This search goes through 8 crystals of space group F-43m that contain nitrogen for a maximum zone-centre phonon frequency without LO shift of 786.4 cm⁻¹, within 10.0 cm⁻¹. PET-OMAD-S calculations in UPET 0.3.1 treat one candidate at a time.

Each candidate's mean atomic mass, known beforehand, is given below.

| candidate | mean atomic mass (u) |
|---|---|
| Zr5SiN8 | 43 |
| Si5CN8 | 19 |
| HfSi5N8 | 31 |
| TiSi5N8 | 21 |
| HfSn5N8 | 63 |
| TiSn5N8 | 54 |
| ZrSn5N8 | 57 |
| CsRbW4N12 | 62 |

Earlier results for crystals of space group F-43m that contain nitrogen show that those with a higher mean atomic mass mostly have a lower maximum zone-centre phonon frequency without LO shift. This guides the choice of candidate.

1. The first candidate is CsRbW4N12, with a maximum zone-centre phonon frequency without LO shift of 859.0 cm⁻¹.
2. Above the target. HfSn5N8 has a higher mean atomic mass, 63 u, and gives 780.3 cm⁻¹.

This is the crystal that was looked for, so the search ends.